**Search among sheets that contain palladium for a target density of states near the Fermi level**

The question addressed was which of 11 sheets that contain palladium would have a density of states near the Fermi level of 0.539 states/eV per atom with a tolerance of 0.010 states/eV per atom. Calculations with PBE+D3(BJ) in VASP 6.6.1 were performed on one candidate at a time.

Earlier calculations had already provided the mean nearest-neighbour distance for each candidate, as shown below.

```
candidate            form  mean nearest-neighbour distance (Å)
TiPd2Te4Se2      2 layers                                2.652
TaNbPdS6     single layer                                2.403
Ta2PdSe2S4       2 layers                                2.434
Ta2PdSe4S2   single layer                                2.465
Nb2PdS3O3    single layer                                2.167
PdPtAsI          3 layers                                2.558
Ta2PdSe6         2 layers                                2.532
ZrPdWS6      single layer                                2.405
Ta2PdSe3S3   single layer                                2.449
Nb2PdSe3S3   single layer                                2.461
Nb2PdS6      single layer                                2.402
```

For sheets that contain palladium, previous results indicated that the mean nearest-neighbour distance and the density of states near the Fermi level mostly rose together, those with a larger mean nearest-neighbour distance having a higher density of states near the Fermi level. This informed the selection.

Ta2PdSe3S3 was calculated first, and its density of states near the Fermi level was found to be 0.147 states/eV per atom. To raise the result, a candidate with a larger mean nearest-neighbour distance was selected, namely TiPd2Te4Se2 (2.652 Å). It gave 0.541 states/eV per atom. The crystal was therefore the one sought, and the search concluded.